The in-plane stress of YInF6 (P4/mmm) should reach 1.923 GPa, within 0.200 GPa. The biaxial strain in the (110) plane needed for this is found from r2SCAN+SOC calculations in the unnamed plane-wave code. Calculations are available only at the following settings: -1.5, -0.75, +0.75 and +1.5 %.

The first run, at −1.5 %, gives −2.169 GPa. Because more stretching needs more tensile stress and the value so far is too low, −0.75 % is the setting to try next. It gives −1.058 GPa. By a linear estimate, the target lies at about +1.26 %. The next run uses the nearest available setting, +1.5 %, and gives 1.877 GPa. The result meets the target of 1.923 GPa within the tolerance, so no further run is needed. The search took three runs.